## Which of the crystals of space group P4/mmm comes closest to the target elastic constant C33

We set out to find which of 12 crystals of space group P4/mmm has an elastic constant C33 of 87 GPa, within 10 GPa, calculating the elastic constant C33 with PET-OMAD-S in UPET 0.3.1 for one candidate at a time.

Earlier calculations have already given the volume per atom for every candidate, and these values are collected in the following table.

\begin{tabular}{lr}
\hline
candidate & volume per atom (Å³) \\
\hline
CuMo & 13.36 \\
Y6InPbC2 & 22.99 \\
AlMoN2 & 9.32 \\
LuYIn6 & 23.49 \\
ZrNbC2 & 11.79 \\
ZnNiCu2 & 11.40 \\
Hg2Pt & 21.69 \\
TiRu6Mo & 13.79 \\
AgAu & 16.75 \\
Cs2CuSbBr6 & 32.34 \\
ScAlN2 & 9.91 \\
Cs2GaTlCl6 & 29.92 \\
\hline
\end{tabular}

Since earlier work on crystals of space group P4/mmm found that a larger volume per atom usually accompanies a lower elastic constant C33, the candidates were chosen with this in mind. Our starting point was Hg2Pt, for which the calculation gave 192 GPa. Since the value lay above the target, the next candidate was Cs2GaTlCl6, which has a larger volume per atom of 29.92 Å³, and its calculation returned 49 GPa. Since the value lay below the target, the next candidate was LuYIn6, which has a smaller volume per atom of 23.49 Å³, and its calculation returned 90 GPa. This is the crystal that was sought, so the search ended here after three runs.